## Target formation energy within a group of crystals that contain platinum

Question: which of 12 crystals that contain platinum has a formation energy of -0.16 eV/atom, within 0.03 eV/atom? The formation energy is calculated with PBEsol in the unnamed code, one candidate at a time.

The table below gives the volume per atom of every candidate. These values come from earlier calculations.

| candidate | structure | volume per atom (Å³) |
|---|---|---|
| Ni5Pt2IrSi8 | Pm | 12.9 |
| Al4NiPt3 | R3 | 13.9 |
| Mn4Fe5Pt | P4/mmm | 11.2 |
| LaZnGaPt | R3m | 20.9 |
| Pt4W | I4/m | 15.0 |
| NbAlPtRu | P4mm | 14.7 |
| MnFe2Co8Pt | Pmm2 | 10.9 |
| Ni6PtRuSi8 | Pm | 12.5 |
| Fe3Ni5PdPt3 | Pmmm | 12.3 |
| FePt | C2/m | 13.4 |
| NbPt2 | Immm | 15.5 |
| AuPtSn6Bi2 | C2 | 25.3 |

For crystals that contain platinum, earlier results indicate that the formation energy is mostly lower where the volume per atom is larger. The search uses this to decide which candidate to try. Starting with Al4NiPt3 gives a formation energy of -0.95 eV/atom. This is too low. The next candidate is MnFe2Co8Pt, whose volume per atom is smaller, at 10.9 Å³. It gives 0.02 eV/atom. A linear estimate from the last two results gives a volume per atom of about 11.5 Å³. The nearest candidate left is Mn4Fe5Pt (11.2 Å³). Result: 0.07 eV/atom. Mn4Fe5Pt goes against the rule of thumb. Its result is further from the target. The volume per atom alone does not decide. The search continues. Since the result is too high, I moved to a crystal with a larger volume per atom, namely FePt (13.4 Å³), which gives -0.15 eV/atom. This is the one that was looked for, with the target of -0.16 eV/atom met.